We search 15 crystals of space group Pm for a bulk modulus of 188 GPa, allowing 6 GPa. The candidates are calculated one after another with SevenNet-0, using SevenNet 0.13.0. We begin from earlier calculations, which give the following mean nearest-neighbour distance for the candidates.

```
candidate      mean nearest-neighbour distance (Å)
ZnBe3SeO3                                   1.7464
HfTiW2Si4                                   2.5509
Co3IrSi3Ge                                  2.3321
Ni6Pt2Si7Ge                                 2.3322
Ni6Pd2SiGe7                                 2.3875
Zr3HfSi4                                    2.6032
Co3PtSiGe                                   2.3482
Cd4Te2SeS                                   2.6781
Zn3AlAg3Sn                                  2.7245
CuAg5Sn2                                    2.9057
ScBiSb2Te4Se2                               2.8582
CoPt3Si3Ge                                  2.3939
AlIn5P6                                     2.5102
Ti3Al5Co4                                   2.5309
Mg7HgTe8                                    2.8145
```

The choice is guided by earlier results for crystals of space group Pm, in which a larger mean nearest-neighbour distance mostly comes with a lower bulk modulus.

We begin with Ni6Pd2SiGe7. Its bulk modulus comes out as 136 GPa. To bring the value up, we pick a crystal whose mean nearest-neighbour distance is smaller: Co3IrSi3Ge, at 2.3321 Å. The result is 190 GPa. This is the crystal we were looking for, so the search ends here.